# Films with (11-20) faces: a search on surface energy

Target: a surface energy of 2.988 J/m², within 0.100 J/m². The candidates are 12 films with (11-20) faces. We run PBEsol calculations in GPAW 26.7.0, one crystal after another. The table below shows the mean nearest-neighbour distance for each candidate. These values come from earlier calculations.

```json
[
  {"candidate": "LiIr(11-20)", "crystal structure": "WC type", "film": "7.9 Å", "mean nearest-neighbour distance (Å)": 2.557},
  {"candidate": "BaSi2(11-20)", "crystal structure": "P6/mmm", "film": "10.2 Å", "mean nearest-neighbour distance (Å)": 2.724},
  {"candidate": "Ti2CO(11-20)", "crystal structure": "R-3m", "film": "6.0 Å", "mean nearest-neighbour distance (Å)": 2.029},
  {"candidate": "WMoC2(11-20)", "crystal structure": "P-6m2", "film": "5.8 Å", "mean nearest-neighbour distance (Å)": 2.083},
  {"candidate": "CdSe(11-20)", "crystal structure": "wurtzite", "film": "8.6 Å", "mean nearest-neighbour distance (Å)": 2.579},
  {"candidate": "AlInBiP(11-20)", "crystal structure": "R3m", "film": "6.5 Å", "mean nearest-neighbour distance (Å)": 2.493},
  {"candidate": "K2Be2AsP(11-20)", "crystal structure": "P-6m2", "film": "5.7 Å", "mean nearest-neighbour distance (Å)": 2.419},
  {"candidate": "Cd2TeSe(11-20)", "crystal structure": "R3m", "film": "4.5 Å", "mean nearest-neighbour distance (Å)": 2.610},
  {"candidate": "Al2BAs3(11-20)", "crystal structure": "P3m1", "film": "7.6 Å", "mean nearest-neighbour distance (Å)": 2.243},
  {"candidate": "WP(11-20)", "crystal structure": "WC type", "film": "11.2 Å", "mean nearest-neighbour distance (Å)": 2.424},
  {"candidate": "NbGaC2(11-20)", "crystal structure": "P-3m1", "film": "5.3 Å", "mean nearest-neighbour distance (Å)": 2.008},
  {"candidate": "Ge3C(11-20)", "crystal structure": "R3m", "film": "7.2 Å", "mean nearest-neighbour distance (Å)": 2.089}
]
```

The choice is guided by earlier results for films with (11-20) faces. They show that a larger mean nearest-neighbour distance mostly comes with a lower surface energy.

We start with Cd2TeSe(11-20). The result is 0.244 J/m².

The value falls short. Ti2CO(11-20) has a smaller mean nearest-neighbour distance, namely 2.029 Å. We calculate it and get 2.928 J/m².

This crystal matches the target within the tolerance. The search is done.